### Target band gap: a search among crystals of space group P-43m

Among 8 crystals of space group P-43m, we want one whose band gap is 3.812 eV, within 0.100 eV. The band gap is calculated for each candidate in turn, with AM05 in SIESTA 5.4.2. Structural relaxation was done separately and earlier, with PBEsol. For reference, the known values of mean atomic mass are:

| candidate | mean atomic mass (u) |
|---|---|
| ScAl3N4 | 22.74 |
| LiAlH4 | 6.33 |
| BaNa3LuSe4 | 77.46 |
| FeCu3Se4 | 70.30 |
| Zn3CdSe4 | 78.05 |
| Ge7C | 65.05 |
| GaAl3N4 | 25.84 |
| La3BePS4 | 65.00 |

The choice is guided by earlier results for crystals of space group P-43m, where a higher mean atomic mass usually came with a smaller band gap. Starting with BaNa3LuSe4, we get a band gap of 2.519 eV. Too low. Next is La3BePS4, whose mean atomic mass is lower at 65.00 u, and it gives 1.563 eV. The result for La3BePS4 goes the opposite way from what the rule of thumb suggests. Clearly more than mean atomic mass is at play here. We keep going. We fell short, so the next pick has a lower mean atomic mass. That is GaAl3N4, with 25.84 u, giving 3.307 eV. A linear estimate from the last two points lands at about 14.50 u for mean atomic mass. The closest remaining candidate is LiAlH4 (6.33 u), which gives 3.767 eV. So this is the one, and the search ends here.